Matching a target Young's modulus within a set of crystals that contain yttrium

Among 10 crystals that contain yttrium, one with a Young's modulus of 127.0 GPa ± 6.0 GPa is sought. Each candidate is calculated in turn, using SevenNet-l3i5 in SevenNet 0.13.0. The volume per atom of each candidate is known from earlier calculations:

```
candidate          volume per atom (Å³)
Li3La2YO6 (C2/m)                  17.23
YScTa2O8 (C2)                     11.99
LuYGe2O7 (C2)                     14.10
LaLu2YO6 (Pm)                     14.06
Y2ZrHfO7 (Imma)                   13.40
Y3TaO7 (Cmmm)                     13.83
YSc2AlN4 (P2/m)                   11.83
La2YAl3O9 (P-3m1)                 10.82
YAlO3 (P3m1)                      12.61
LuYTa2O8 (P2)                     12.65
```

For crystals that contain yttrium, earlier results indicate that Young's moduli mostly fall as volumes per atom rise. Candidates are chosen accordingly.

Candidate 1, Li3La2YO6: Young's modulus 65.5 GPa.

That is too low. Next comes a crystal with a smaller volume per atom: LuYGe2O7, at 14.10 Å³. It gives 125.1 GPa.

This crystal matches the target of 127.0 GPa. The search ends after two runs.